Task: find the thickness of a film with (110) faces at which the electron affinity of In2AsP (I-42d) reaches 4.43 eV within 0.04 eV, using PBEsol calculations in CP2K. Structures: relaxed with PBE before these calculations. Runs are possible only at 4.3, 8.6, 12.9 and 17.2 Å.

The first run, at 4.3 Å, gives 3.56 eV. With the extreme setting the value is too low, which leaves settings on one side only. 12.9 Å comes next and gives 4.28 eV. Still short of the target, so the next run goes further, to 17.2 Å, and gives 4.42 eV. This matches 4.43 eV within the tolerance. The search ends after three runs.